## Searching crystals that contain tantalum for a target density

Among 10 crystals that contain tantalum, we seek one whose density equals 6.34 g/cm³ within 0.30 g/cm³. The density is computed with r2SCAN in VASP, for a single candidate per run. Each candidate is listed below with its mean atomic mass, which is known in advance.

| candidate | mean atomic mass (u) |
|---|---|
| ZrTa2N3 (I4/mmm) | 82.52 |
| ZrTa2NbSi8 (Amm2) | 64.23 |
| Ca2ScTaO6 (P4/mmm) | 40.21 |
| TiTaMo4 (P2/m) | 102.10 |
| CaTaNO2 (P4mm) | 53.41 |
| TiTaO4 (I-4m2) | 48.80 |
| ScTaFe2 (Heusler) | 84.40 |
| Ta5AlC6 (P-3m1) | 83.65 |
| Zr2Ta4WC7 (Cm) | 83.87 |
| Rb2TaAgS4 (Fddd) | 73.50 |

To guide the choice, we rely on a trend seen in earlier results for crystals that contain tantalum: where the mean atomic mass is higher, the density is mostly higher as well.

The first candidate is ZrTa2N3. Its density comes out as 12.30 g/cm³. That is too high, so a crystal with a lower mean atomic mass is next: TiTaO4, with a mean atomic mass of 48.80 u. It gives 6.46 g/cm³. This crystal is therefore the one we were looking for, and the search ends after two runs.